Find the biaxial strain in the (001) plane at which CaGa4O7 (C2/c) has a density of 4.484 g/cm³, within 0.010 g/cm³. The runs use PET-OMAD-S+D3(BJ) in UPET. Only the settings -2, -1, 0, +1 and +2 % can be used for runs.

A first run at -2 % yields 4.599 g/cm³. The value is too high. We know that stretching a crystal usually lowers its density, so 0 % is the setting to try, and it yields 4.484 g/cm³. The result meets the target 4.484 g/cm³ within the tolerance, so no further run is needed.